Problem: which of 12 crystals of space group P-3m1 has an elastic constant C11 of 321.7 GPa, within 10.0 GPa? The elastic constant C11 is calculated with PET-OMat-S in UPET, one candidate at a time.

The following table lists the mean nearest-neighbour distance of each candidate, known from earlier calculations.

| candidate | mean nearest-neighbour distance (Å) |
|---|---|
| TiAl2Co3 | 2.4960 |
| ScAl2FeO6 | 1.9219 |
| HgPb2Se3 | 2.9396 |
| MgMnTe2 | 2.9382 |
| VCr2N3 | 2.0468 |
| Al2InN3 | 2.1103 |
| Pb3SeS2 | 3.0310 |
| Mn2CdSnO6 | 1.9930 |
| Fe2N3 | 1.7012 |
| MgSn2Se2S | 2.8588 |
| CoPdSn2 | 2.6365 |
| Zr4In2BO | 2.5333 |

Within crystals of space group P-3m1, earlier results show that candidates with a larger mean nearest-neighbour distance mostly have a lower elastic constant C11. The next candidate is chosen accordingly. First candidate: Mn2CdSnO6, with 180.6 GPa. Too low. Next is a crystal with a smaller mean nearest-neighbour distance, namely Fe2N3 (1.7012 Å), which gives 391.7 GPa. From the last two results, a straight line places the target near a mean nearest-neighbour distance of 1.7980 Å. Nearest among those left: ScAl2FeO6 (1.9219 Å). Result: 317.9 GPa. This is the crystal that was looked for. The search took three runs.